The task is to find the strain along [0001] under uniaxial stress at which AlGaIn2O6 (R3) has a minimum direct gap of 1.94 eV, within 0.01 eV. The runs use PBE in VASP. At settings other than 0, +0.75, +1.5 and +2.25 %, no runs are possible.

Run one is made at 0 % and gives 2.06 eV. At the outermost setting the value was already too high. The remaining settings therefore all lie on one side, and +0.75 % comes next, giving 2.02 eV. From the last two runs, a linear estimate gives about +2.25 %. Of the settings available, +2.25 % is nearest: 1.92 eV. The runs at +0.75 % and +2.25 % bracket the target. A run at +1.5 %, between them, gives 1.97 eV. The target of 1.94 eV lies between the results for +1.5 % and +2.25 %, which are neighbouring settings, but neither result is within the tolerance. The closest is +2.25 %, with 1.92 eV. A straight line between the two results reaches the target at about +1.95 %.